# Finding the share of Si replaced by C that gives Si (diamond) a chosen bulk modulus

At which share of Si replaced by C does the bulk modulus of Si (diamond) reach 278 GPa, within 20 GPa? This section answers the question with PBEsol calculations in GPAW. Calculations are available at 0, 12.5, 50, 75 and 100 % and at no other settings.

At 0 %, the first run gives a value of 94 GPa. The first run was made at an extreme setting, and the result was below the target. This leaves settings on one side only. We therefore try 50 % next and obtain 223 GPa. From the last two runs, a linear estimate gives about 71 %. The run at 75 %, the nearest setting available, yields 291 GPa. This meets the tolerance, and the search finishes.